### Finding the pressure at which HfW2N3 (P-3m1) reaches a target volume per atom

The aim here is to find the pressure at which the volume per atom of HfW2N3 (P-3m1) equals 10.828 Å³ to within 0.020 Å³. The calculations use PBE as implemented in SIESTA 5.4.2. Calculations are available only at 0, 4, 8 and 16 GPa.

The first run, at 4 GPa, gives 10.697 Å³. So far the value is too low. It is known that pressure lowers the volume per atom. The next run accordingly used 0 GPa and obtained 10.828 Å³. The value falls within the tolerance, which ends the search after two runs.